This memo records a search for the share of S replaced by Te at which LaS (rock salt) has a shear modulus of 16.66 GPa, within 0.70 GPa, using PET-OMAD-S in UPET. Only the settings 0, 25, 75 and 100 % can be run.

A first calculation at 100 % returns 14.89 GPa. The first run used an end setting of the range and the result was too low. Only settings on one side remain. The next run uses 75 %, which gives 16.57 GPa. The target of 16.66 GPa is met within tolerance, and the search stops here.